**Elastic constant C44 among crystals of space group P3m1 that contain selenium**

Among 16 crystals of space group P3m1 that contain selenium, one is sought whose elastic constant C44 equals 10 GPa to within 1 GPa. Candidates are calculated in turn with PBEsol, using the unnamed code.

For each of the candidates, the mean nearest-neighbour distance is already known from previous calculations and is shown below.

\begin{tabular}{lr}
\hline
candidate & mean nearest-neighbour distance (Å) \\
\hline
Zn3HgSeS3 & 2.3626 \\
MgZnSeS & 2.3829 \\
Zn2Cd4SeS5 & 2.4377 \\
Hg4Se3S & 2.6126 \\
MgCdSe2 & 2.5912 \\
Zn3HgTe2Se2 & 2.5368 \\
Cd4SeS3 & 2.5346 \\
CdSn2Se2S & 2.8544 \\
MgCd3Se2S2 & 2.5345 \\
MgCd3Te2Se2 & 2.6867 \\
Zn8Se3S5 & 2.3445 \\
Cd4Hg2SeS5 & 2.5366 \\
Mg3Te2Se & 2.6757 \\
Zn5CdSe2S4 & 2.3484 \\
MgZn3Se4 & 2.4529 \\
Zn2Cd2TeSe2S & 2.4887 \\
\hline
\end{tabular}

Earlier results for crystals of space group P3m1 that contain selenium show that those with a larger mean nearest-neighbour distance mostly have a lower elastic constant C44. This guides the choice of candidates.

Starting with Zn8Se3S5, one obtains an elastic constant C44 of 27 GPa. Since the value is too high, MgCd3Te2Se2 is calculated next, its mean nearest-neighbour distance (2.6867 Å) being larger. The result is 11 GPa. This crystal is the one sought, and the search concludes after two runs.